Using MACE-MPA-0 in MACE 0.3.16, we search for the strain along [001] under uniaxial stress that gives ZrCoP2 (P4/nmm) a density of 6.139 g/cm³, within a tolerance of 0.004 g/cm³. Keep in mind that the runs are limited to 0, +1, +2 and +3 %.

The first run, at 0 %, gives 6.196 g/cm³. The current value is too high. From physics, stretching a crystal usually lowers its density, so the search moves on to +1 %. The result is 6.168 g/cm³. A straight line through the last two runs reaches the target at about +2.0 %. The nearest available setting is +2 %, and it gives 6.139 g/cm³. This is within the tolerance, and no further runs are needed.